To find a crystal among 11 crystals that contain magnesium with an effective electron mass of 0.50 mₑ, within 0.01 mₑ, the candidates were calculated one by one with LAK, using VASP 6.6.1.

The table below lists the minimum direct gap of the candidates, as obtained in earlier calculations.

```
candidate           structure  minimum direct gap (eV)
Mg2Cd2TeSe3                Cm                      1.6
RbMgF3       cubic perovskite                      8.6
MgBrF                P6_3/mmc                      4.6
MgF2                   rutile                      8.0
MgS2                     Pa-3                      3.3
MgHf2O5                  Cmcm                      5.4
SrMgS2                   R-3m                      4.2
Mg2As2O7                 C2/m                      4.3
BaMg2Sb2                P-3m1                      2.0
MgTe                 wurtzite                      3.2
MgZnSe2                   R3m                      2.5
```

For crystals that contain magnesium, a larger minimum direct gap had mostly coincided with a larger effective electron mass in earlier results, so candidates were selected with this in mind. The first candidate was MgBrF, whose effective electron mass came out as 0.38 mₑ. This was too low, so a crystal with a larger minimum direct gap was tried next: MgHf2O5, with a minimum direct gap of 5.4 eV. It gave 0.50 mₑ. This crystal therefore matched the target of 0.50 mₑ, and the search was complete after two runs.